## Finding the right share of Sc replaced by In for the lattice parameter a of YSc2N3 (Cmcm)

The goal is to find the share of Sc replaced by In at which the lattice parameter a of YSc2N3 (Cmcm) comes to 11.5045 Å, give or take 0.0090 Å. The tool for this is PET-MAD-S 1.6, run in UPET. Runs were possible at a fixed set of values, namely 0, 25, 50, 75 and 100 %.

The first run, at 75 %, gives 11.5597 Å. The result lies above the target. A second run, at 100 %, is needed to find the direction. It yields 11.6115 Å. A linear estimate from the last two runs puts the target near 48 %. We run at 50 %, the nearest setting. The result is 11.5046 Å. This result is close enough to the target of 11.5045 Å. The search is over after three runs.